## On the choice of strain along [0001] under uniaxial stress that gives LiHf2InO6 (R3) a desired density

Calculations with PBEsol in VASP 6.6.1 are used to determine the strain along [0001] under uniaxial stress at which LiHf2InO6 (R3) attains a density of 7.872 g/cm³, to within 0.010 g/cm³. Runs are possible at no settings other than -2, -1, 0, +1 and +2 %, so the question can be answered only to within the spacing of this set.

The search opens with a run at 0 %, which gives 7.923 g/cm³.

It is known that stretching a crystal usually lowers its density. With the current value too high, this fixes the side on which the search must continue, and the run with +1 % returned 7.872 g/cm³.

With this value inside the tolerance, the search comes to an end.